**Setting the lattice parameter a of InAuTeSe (P3m1) by varying the pressure**

To find out at which pressure the lattice parameter a of InAuTeSe (P3m1) equals 4.409 Å to within 0.008 Å, a series of PBE calculations was run in Quantum ESPRESSO. Only the settings 0, 2, 4, 6 and 8 GPa were available for the runs.

The first run, at 0 GPa, gives 4.465 Å.

It is known that pressure usually shortens the lattice parameters. As the current value was too high, this pointed towards 2 GPa, and that run returned 4.412 Å.

That is within the tolerance, so this run concluded the search.